We look for a crystal among 15 point defects in crystals that contain arsenic whose change in volume per atom is 0.886 %, to within 0.200 %. Each candidate is calculated separately with PET-OMat-S, using UPET.

For each candidate, the distance to the site's neighbours is known from previous calculations, as listed here.

| candidate | crystal structure | defect | mean distance to neighbours (Å) |
|---|---|---|---|
| Ta2AsP | Imm2 | Ge-doped, cell of 36 atoms | 2.618 |
| Ga4AsN3 | P-43m | Si-doped, cell of 32 atoms | 1.933 |
| CuAgAs2Te2 | Pmn2_1 | P-doped, cell of 24 atoms | 2.395 |
| SrPd2As2 | P4/mmm | 25% In | 2.775 |
| YAs | rock salt | Te-doped, cell of 32 atoms | 3.041 |
| AlIn3As4 | P-43m | Ti-doped, cell of 32 atoms | 2.521 |
| GaInSbAs | P3m1 | Si-doped, cell of 36 atoms | 2.560 |
| AlAs | wurtzite | 4.17% Si | 2.421 |
| Al2AsP | P-4m2 | 25% Te | 2.687 |
| FeReAs | P-62m | 16.7% Ni | 2.660 |
| Al2Ga2AsP3 | Pm | 12.5% Pb, +3.6% biaxial strain in the (100) plane | 2.683 |
| Al2GaSb2As | P3m1 | Te-doped, cell of 24 atoms | 2.762 |
| AlGa5As6 | P3m1 | Fe-doped, cell of 36 atoms | 2.418 |
| FeAs2 | Pnnm | Ge-doped, cell of 24 atoms | 2.451 |
| Al4In2As5P | P3m1 | Be-doped, cell of 36 atoms | 2.625 |

For point defects in crystals that contain arsenic, earlier results indicate that the change in volume per atom is mostly larger when the distance to the site's neighbours is larger. The next candidate is chosen with this in mind.

1. We start with Te-doped YAs and obtain a change in volume per atom of 1.141 %.
2. Since we are above the target, we move to a smaller distance to the site's neighbours. SrPd2As2 with 25% In, at 2.775 Å, gives 5.801 %.
3. Contrary to the rule of thumb, SrPd2As2 with 25% In took us further from the target. The distance to the site's neighbours evidently does not decide everything, and the search goes on. Since we are above the target, we move to a smaller distance to the site's neighbours. P-doped CuAgAs2Te2, at 2.395 Å, gives -3.006 %.
4. From a linear estimate through the two most recent results, the target should lie at a distance to the site's neighbours of about 2.563 Å. The next candidate is Si-doped GaInSbAs, with 2.560 Å, and it gives 0.120 %.
5. A straight line through the last two results puts the target at a distance to the site's neighbours of about 2.600 Å. Of the remaining candidates, Ge-doped Ta2AsP (2.618 Å) comes nearest. It gives 0.693 %.

This crystal is therefore the one we were looking for, and the search ends after five runs.